**On the thickness of a film with (11-20) faces required for a prescribed minimum direct gap of ZnHgSe2 (R3m)**

At which thickness of a film with (11-20) faces does the minimum direct gap of ZnHgSe2 (R3m) attain 1.7 eV, within a tolerance of 0.1 eV? This question is addressed by LDA calculations in CP2K. The set of settings at which runs were possible comprises 4.1, 6.2, 8.3 and 10.4 Å and no others.

A first calculation is made at 8.3 Å, giving 1.1 eV. The value lies below the target. To establish the direction of change, a second run at 10.4 Å is made, giving 0.9 eV. Since the previous step led away from the target, the next calculation is placed on the other side, at 6.2 Å, yielding 1.2 eV. The result approached the target without attaining it, and the next setting, 4.1 Å, lies further on. It returns 1.7 eV. The value thus meets the target of 1.7 eV within the stated tolerance, and the search ends here after four runs.